# Protocol: selecting one of the crystals that contain hydrogen by its minimum direct gap

Using GPAW with HSE06@PBE, I determine which of 9 crystals that contain hydrogen has a minimum direct gap of 2.00 eV, to within 0.20 eV, by calculating one candidate after another. The crystal structures were relaxed beforehand with r2SCAN. The candidates and their known mean atomic masses:

```
candidate  structure  mean atomic mass (u)
GeP2H5CI3       Amm2                    44
SnH5CI3N2       Amm2                    45
CsCdHCO3       P-6m2                    44
YHO2          Pmn2_1                    30
GePbH2O4       I-42d                    43
BaGeH2O4       I-42d                    34
SnP2H5CI3       Amm2                    48
CaH2        P6_3/mmc                    14
CdHClO        P6_3mc                    41
```

I guide the choice by a trend seen in earlier results for crystals that contain hydrogen: those with a higher mean atomic mass mostly have a smaller minimum direct gap. I start with CdHClO. Its minimum direct gap comes out as 3.92 eV. Since the result exceeds the target, I choose SnP2H5CI3, with a higher mean atomic mass of 48 u. It yields 1.93 eV. This is the crystal sought. The search is complete.